The task is to find, among 12 crystals of space group P-4m2, a crystal with a minimum direct gap of 0.52 eV, within 0.08 eV. Candidates are calculated one after another with BLYP in SIESTA 5.4.2. All structures were first relaxed with PBEsol, and the calculations were then performed on them.

The following table gives the known mean atomic mass of every candidate.

```
candidate	mean atomic mass (u)
GaAlSb2	85
LaTaO4	64
GaAlN2	31
TaAlO4	45
GaAlP2	40
HfTiO4	48
HfSnO4	60
HfGeO4	53
Zr3HfO8	48
ScTaO4	48
YTaO4	56
GaAlAs2	62
```

The choice is guided by earlier results for crystals of space group P-4m2, which show that those with a higher mean atomic mass mostly have a smaller minimum direct gap.

Starting with GaAlP2, the minimum direct gap is found to be 1.88 eV.

This is too high, so a crystal with a higher mean atomic mass is chosen next: HfSnO4, with a mean atomic mass of 60 u. It gives 2.01 eV.

Against expectation, the result for HfSnO4 is further from the target than before. Other factors besides the mean atomic mass must play a role. We continue. Since the value lies above the target, GaAlSb2 follows, with its higher mean atomic mass of 85 u. It yields 0.49 eV.

This agrees with the target of 0.52 eV within the tolerance, which identifies the crystal sought after three runs.